The task is to find, among 9 films that contain copper, a crystal whose electron affinity is 2.90 eV within 0.08 eV. Each candidate is calculated in turn with r2SCAN, using VASP 6.6.1. From earlier calculations, the band gap of each candidate is already known, as listed below.

| candidate | crystal structure | film | band gap (eV) |
|---|---|---|---|
| CaCuSb(11-20) | P6_3/mmc | 4.4 Å | 1.3 |
| GaCuS2(110) | I-42d | 5.6 Å | 1.2 |
| CuSbS2(100) | Pnma | 6.0 Å | 0.3 |
| SrCuSb(11-20) | P6_3/mmc | 4.5 Å | 1.4 |
| GaCuO2(11-20) | R-3m | 5.9 Å | 1.0 |
| CuI(110) | zinc blende | 14.8 Å | 1.9 |
| SrCu2O3(100) | Cmmm | 7.8 Å | 0.1 |
| CuCl(110) | zinc blende | 3.8 Å | 1.8 |
| Rb2CuBr2Cl2(001) | Cmce | 3.6 Å | 1.2 |

For films that contain copper, earlier results indicate that the electron affinity is mostly smaller where the band gap is larger. We let this steer the search.

1. Take GaCuS2(110) first. Its calculated electron affinity is 4.44 eV.
2. The result is above the target. The next candidate should have a larger band gap, and CuI(110), at 1.9 eV, gives 2.88 eV.

This crystal is therefore the one we wanted, found after two runs.